The aim is to find the biaxial strain in the (001) plane at which the minimum direct gap of ZnO2 (Pa-3) reaches 2.24 eV, within 0.01 eV. Calculations with PBEsol in VASP answer this. Calculations could be carried out at 0, +1, +2 and +3 % and at no other settings.

At 0 %, the calculation yields 2.29 eV.

Since the first setting lies at one end of the range, a result that is too high leaves only one side open. The search moves to +1 %. This run gives 2.24 eV.

The result falls within the tolerance. In total, the search took two runs.